Searching among crystals that contain oxygen for a target volume per atom

Which of 11 crystals that contain oxygen has a volume per atom of 15.8 Å³, within 0.1 Å³? To answer this, the volume per atom was calculated one candidate at a time using PBEsol in Quantum ESPRESSO 7.5.

The table below lists the known mean atomic mass of all the candidates.

| candidate | structure | mean atomic mass (u) |
|---|---|---|
| SrTiFe2O6 | R32 | 34.32 |
| CrAgO2 | C2/m | 47.97 |
| Ca2IrO4 | Cmce | 48.05 |
| Zr2HfO6 | I4/mmm | 50.77 |
| Li3PO4 | I4/mmm | 14.47 |
| LiAu3O2 | R-3m | 104.97 |
| Al3GaO6 | Pm | 24.67 |
| Sr2HfTiO6 | Amm2 | 49.76 |
| LiLaTi2O6 | P4/mmm | 33.76 |
| TaInO4 | P2/c | 59.96 |
| Sc2O3 | R3m | 27.58 |

The choice of candidates was guided by earlier results for crystals that contain oxygen, which show that those with a higher mean atomic mass mostly have a larger volume per atom as well.

The search begins with Li3PO4, for which the calculation gives 7.6 Å³. Because the last result is too low, LiAu3O2 was taken next, as its mean atomic mass of 104.97 u is higher, and the calculation gives 15.8 Å³. This is close enough to the target of 15.8 Å³, so this crystal is the one that was sought, found after two runs.